Matching a wanted elastic constant C44 within crystals of space group P3m1

The goal is an elastic constant C44 of 31 GPa, within 2 GPa, found among 9 crystals of space group P3m1. The elastic constant C44 of each candidate is calculated in turn with SevenNet-l3i5 in SevenNet.

For reference, the table below gives the volume per atom of the candidates, taken from earlier calculations.

```
candidate   volume per atom (Å³)
CdSnN2                     16.44
Al2InAs3                   25.62
In2Cu9Au                   14.43
In3CuAg                    21.79
Co2NiRh                    11.92
Mn2HgTe2Se                 31.05
Cd4TeSe3                   31.54
Hg2SeS                     28.99
NbGeC2                     13.41
```

Earlier results for crystals of space group P3m1 show that those with a larger volume per atom mostly have a lower elastic constant C44. We use this to choose the next candidate. For Al2InAs3, the first candidate, the calculation gives 25 GPa. The result is too low. We move to CdSnN2, whose volume per atom is smaller at 16.44 Å³, and get 30 GPa. This is the one. No further candidates are needed.